Progress report: biaxial strain in the (0001) plane and the density of NbN (NiAs type)

The aim of this search is the biaxial strain in the (0001) plane that brings the density of NbN (NiAs type) to 7.878 g/cm³ within 0.020 g/cm³. All runs use rSCAN in VASP. For this question I am limited to the settings 0, +1, +2 and +3 %, and I cannot place runs between them.

I started at 0 %, which gives 8.173 g/cm³. The value so far was too high. Since stretching a crystal usually lowers its density, I moved to +2 %, on the side this points to, and obtained 7.939 g/cm³. The result is still short of the target, so I went further, to +3 %. The result there is 7.825 g/cm³. The results for +2 % and +3 %, two neighbouring settings, bracket the target of 7.878 g/cm³, but both are outside the tolerance, so the search ends without a match. My closest result is 7.825 g/cm³, for +3 %. A straight line between the two results meets the target at about +2.5 %.

I have collected every run mentioned above in the following table, in the order in which I made them.

```
strain (%)  density (g/cm³)
0                     8.173
2                     7.939
3                     7.825
```